Setting the strain along [11-20] under uniaxial stress for a target volume per atom in SiC (P6_3mc)

The task is to find the strain along [11-20] under uniaxial stress at which SiC (P6_3mc) has a volume per atom of 10.449 Å³, within 0.010 Å³. Calculations with PBE, run in the unnamed plane-wave code, provide the answer. The available runs cover -1.5, -0.75, 0, +0.75 and +1.5 % and nothing in between.

The first run, at +0.75 %, gives 10.555 Å³. So far the result is too high, and stretching a crystal usually gives it more volume. That points the search toward -0.75 %, where the value becomes 10.443 Å³. With the target reached within the tolerance, no further runs are needed. In total the search took two runs. Exactly 10.449 Å³ would lie at about -0.670 %, judging by interpolation between the runs.